Crystals of three elements: a search by minimum direct gap

The question is which of 12 crystals of three elements has a minimum direct gap of 7.21 eV, to within 0.20 eV. To answer it, we calculate the minimum direct gap candidate by candidate, using G0W0@PBE in VASP. Before these calculations, the crystal structures had been relaxed with a different method, PBE.

For every candidate, the mean atomic mass is known in advance:

```
candidate        mean atomic mass (u)
NaAlH4 (I4_1/a)                     9
YInN2 (R-3m)                       58
Si3GeO8 (Immm)                     24
Al5As2P3 (R3m)                     38
AgBiSe2 (P3m1)                    119
ScNbO4 (P-4m2)                     34
H4NF (P6_3mc)                       6
Cd2SeS (P3m1)                      84
Y3GaN4 (P3m1)                      49
CdAs2O6 (P-31m)                    40
Tl3SbTe3 (R3m)                    160
AlGa2N3 (P3m1)                     35
```

We can use a trend seen in earlier results for crystals of three elements. Those with a higher mean atomic mass mostly have a smaller minimum direct gap, which tells us where to look.

1. We start with CdAs2O6. Its minimum direct gap comes out as 3.97 eV.
2. Too low. So we look for a lower mean atomic mass and choose H4NF, at 6 u. Its result is 9.81 eV.
3. The linear estimate from the last two results is a mean atomic mass of about 21 u. Among those left, Si3GeO8 is nearest at 24 u, and its result is 5.98 eV.
4. With a straight line through the last two results, the target should be at a mean atomic mass of about 18 u. Nearest to that among the rest is NaAlH4, at 9 u, which gives 7.21 eV.

This is close enough to 7.21 eV: NaAlH4 gives 7.21 eV. In total, we made four runs.